## The strain along [010] under uniaxial stress at which Si2GeN4 (Cc) reaches a chosen minimum direct gap

The target is a minimum direct gap of 3.29 eV for Si2GeN4 (Cc), with a tolerance of 0.01 eV, and the setting to be varied is the strain along [010] under uniaxial stress. The calculations are done with PBE in GPAW 26.7.0. The calculations are possible at the settings -0.5, 0, +0.5 and +1 % and at no others.

Starting at +0.5 %, the calculation returns 3.31 eV.

Because the result is too high and a single run cannot reveal the direction to take, a further calculation follows at −0.5 %. It gives 3.39 eV.

The change was in the wrong direction. Reversing it, a calculation at +1 % gives 3.26 eV.

No available setting meets the target. The neighbouring settings +0.5 % and +1 % give results on either side of 3.29 eV, but both lie outside the tolerance. Of the two, +0.5 % comes closer, with 3.31 eV, and a linear interpolation between them places the target at about +0.70 %.